At which thickness of a film with (111) faces does the surface energy of W (bcc) reach 4.017 J/m², within 0.005 J/m²? I answer this with MEAM calculations in LAMMPS. I can run calculations only at the following settings: 4.6, 7.4, 10.1 and 12.9 Å.

Starting at 12.9 Å, I get 4.005 J/m².

My first run used the setting at one end of the range, and its result came out too low. That leaves only settings on one side, so I ran 7.4 Å next, which gives 4.020 J/m².

This result lies within the tolerance of the target, and I stop after two runs.